Calculations with r2SCAN in the unnamed code were used to find the share of P replaced by As that brings the lattice parameter c of CdGeP2 (I-42d) to 10.832 Å within 0.020 Å. Within this data set, the setting takes the values 0, 25, 50, 75 and 100 % only.

Starting at 100 %, the calculation gives 11.298 Å.

A value that is too high at the very end of the range leaves only the settings on one side to be tried, and the search accordingly moved to 50 %, where the result was 11.077 Å.

The previous change moved the value toward the target without reaching it. Continuing in the same direction, the run at 25 % gives 10.943 Å.

The last two results, connected by a straight line, meet the target at about 4 %. At 0 %, the closest available setting, the result is 10.831 Å.

The result agrees with the target of 10.832 Å within the tolerance, so no further runs were made.